Aim: find the strain along [0001] under uniaxial stress at which Se (P3_221) has a uniaxial stress of 1.4 GPa, within 0.1 GPa. Method: PBE+D3(BJ), run in VASP 6.6.1. The choice is restricted to -2, -1, +1 and +2 %.

First run at −2 %: the result is −1.3 GPa. So far the result is too low. It is known that more stretching needs more tensile stress. The search therefore moves to −1 %, which gives −0.6 GPa.

Drawing a straight line through the last two results puts the target near +1.9 %. At +2 %, the nearest available, the value is 1.4 GPa. That meets the target of 1.4 GPa within the tolerance, so no further runs are needed.